Which of the 11 crystals that contain tin has a mean nearest-neighbour distance of 2.38 Å, to within 0.03 Å? The mean nearest-neighbour distance is calculated for one candidate at a time with MS2 in VASP 6.6.1. The candidates, with their known values of mean atomic mass, are as follows.

```
candidate           mean atomic mass (u)
SnTe (rock salt)                   123.2
SnO2 (fluorite)                     50.2
SrCaSn2O6 (P4/mmm)                  46.1
BaSn2PbO6 (P4/mmm)                  67.8
SiSn (P-3m1)                        73.4
Sc3SnC (Pm-3m)                      53.1
Sc3SnB (Pm-3m)                      52.9
SiSn (zinc blende)                  73.4
CdSnSe2 (P4/mmm)                    97.3
Nb6InSn (Pm-3)                      98.9
Pt3Sn (Cu3Au type)                 176.0
```

The choice of candidate is guided by earlier results for crystals that contain tin: in these, the mean atomic mass and mean nearest-neighbour distance mostly rise together, so a higher mean atomic mass points to a larger mean nearest-neighbour distance.

For the first candidate, SiSn (P-3m1), the result is 2.54 Å. As the value exceeds the target, a crystal with a lower mean atomic mass is chosen next. This is Sc3SnB, at 52.9 u, and the result is 2.52 Å. Too high. The next choice is SrCaSn2O6, whose mean atomic mass of 46.1 u is lower, and it yields 2.18 Å. The result lies below the target. We therefore move to a higher mean atomic mass and try SnO2 (50.2 u), which gives 2.19 Å. The search ends here without a match. On the basis of the results so far and the rule guiding the search, the wanted crystal should have a mean atomic mass between 50.2 u and 52.9 u, but none of the candidates not yet calculated falls in that range. The closest result was that of Sc3SnB, at 2.52 Å.